The question addressed is which biaxial strain in the (001) plane brings the in-plane stress of Al5InSb6 (Pm) to 0.6 GPa, within 0.1 GPa. Answers are obtained from PBEsol calculations carried out in VASP. Within this study, a crystal can be evaluated at -1, -0.5, +0.5 and +1 % only.

At -1 %, the initial calculation yields -1.1 GPa.
So far the value is too low. It is known that more stretching needs more tensile stress. The search therefore moves to -0.5 %, and the result is -0.5 GPa.
The last two results, joined by a straight line, point to about +0.42 %. Calculation at the nearest available setting, +0.5 %, returns 0.6 GPa.
This agrees with the target of 0.6 GPa within the tolerance, and the search ends after three runs.